**Worked problem: a target shear modulus among crystals of space group P3m1 that contain nitrogen**

Question: which of the 10 crystals of space group P3m1 that contain nitrogen reaches a shear modulus of 64 GPa, within 7 GPa? It is answered by calculating one candidate at a time with PBEsol in the unnamed plane-wave code.

The formation energy of each candidate is known from earlier calculations:

```
candidate  formation energy (eV/atom)
Al2In4PN5                      -0.247
WMo7N8                         -0.581
Zr2VCN2                        -1.359
TaGaN2                         -0.527
Al2GaN3                        -1.172
GaIn3N4                        -0.089
ZrHfCN                         -1.304
Nb2Mo2CN3                      -0.777
YGa2InN4                       -0.547
Nb2V2CN3                       -0.944
```

Among crystals of space group P3m1 that contain nitrogen, a higher formation energy has mostly gone with a lower shear modulus in earlier results, so the search uses this as a guide.

1. For Nb2V2CN3, the first candidate, the calculation gives 213 GPa.
2. To bring the value down, GaIn3N4 is taken next, since its formation energy is higher (-0.089 eV/atom). The result is 60 GPa.

The search therefore ends here, after two runs, with the crystal that reaches 64 GPa.